# Effect of strain along [001] under uniaxial stress on the effective electron mass of TiO2 (C2/m)

At what strain along [001] under uniaxial stress does the effective electron mass of TiO2 (C2/m) come to 1.76 mₑ, within 0.01 mₑ? Calculations with AM05 in SIESTA answer this. The computed data cover only the settings 0, +1.2, +2.4 and +3.6 %.

Initially, at +1.2 %, the value is 1.87 mₑ.

This is too high, and the direction is not yet known, so a second run is made at +2.4 %, giving 1.77 mₑ.

This is within the tolerance of the target, and the search ends.